Candidate search for a given density among crystals of two elements

Search among 9 crystals of two elements for a density of 8.885 g/cm³, within 0.200 g/cm³. Method: LDA in VASP, one candidate per run. Known mean atomic mass for all candidates:

```
candidate,structure,mean atomic mass (u)
Mo3Sb7,Im-3m,114.02
ZnCu,CsCl type,64.46
ScS,rock salt,38.51
VRu,CsCl type,76.01
Mg2Sb3,P-3m1,82.78
Si3Ge5,Cmm2,55.93
CdAu,WC type,154.69
SrBi3,Cu3Au type,178.64
CuI,Cmcm,95.22
```

Guide for the choice: in earlier results on crystals of two elements, those with a higher mean atomic mass mostly had a higher density.

Starting with VRu, the calculation gives 9.822 g/cm³. Above target. ZnCu, whose mean atomic mass is lower at 64.46 u, gives 9.010 g/cm³. With a target of 8.885 g/cm³, this crystal meets the criterion, and no further crystals are needed.